## Setting the density of CaNiO2 (P4/mmm) through control of pressure

Calculations with PBEsol in VASP 6.6.1 serve to establish the pressure at which CaNiO2 (P4/mmm) attains a density of 5.00 g/cm³, within 0.02 g/cm³. The available runs are restricted to the settings 0, 4, 8 and 12 GPa.

A first calculation at 0 GPa gives 4.87 g/cm³.

The last value was too low. Because pressure raises the density, the search continued at 4 GPa, where the value is 5.01 g/cm³.

The result agrees with the target of 5.00 g/cm³ within the tolerance, so no further run is needed.